# Finding the share of C replaced by Ge that gives SiC (zinc blende) a target lattice parameter a

This workflow looks for the share of C replaced by Ge that brings the lattice parameter a of SiC (zinc blende) to 4.6239 Å, with a tolerance of 0.0600 Å. The calculations use r2SCAN in VASP. The set of settings for which runs can be carried out is fixed to 0, 25, 75 and 100 %.

The first run, at 100 %, gives 5.5443 Å. With the first run at the edge of the available settings already too high, the search can only continue in one direction. It proceeds to 25 %, where the result is 4.6597 Å. This value matches 4.6239 Å within the tolerance, which ends the search.